Using VASP with PBEsol, we look for the biaxial strain in the (010) plane at which the in-plane stress of Ba2LaNbO6 (C2/m) comes to 1.78 GPa, to within 0.30 GPa. Runs are possible only at -1.5, -0.75, +0.75 and +1.5 %.

The search begins at −1.5 %, with a result of −3.71 GPa. The value so far is too low. Since more stretching needs more tensile stress, the next run moves to −0.75 %, which gives −1.79 GPa.

Drawing a straight line through the last two points puts the target near +0.64 %, so +0.75 % comes next and gives 1.66 GPa. This falls within the tolerance, so the search for 1.78 GPa ends with three runs.